This search determines the strain along a shortest lattice vector under uniaxial stress that brings the band gap of ZrHfSe4 (single layer) to 0.344 eV, within 0.008 eV. Calculations use PBEsol and are performed in VASP. Runs are available only at the following settings: -1.5, 0, +1.5 and +3 %.

The first run is made at 0 % and gives 0.323 eV. The value is too low, and the direction of change is not yet known. A second run at +1.5 % gives 0.343 eV. At +1.5 %, with 0.343 eV, the condition is fulfilled, and the search ends after two runs.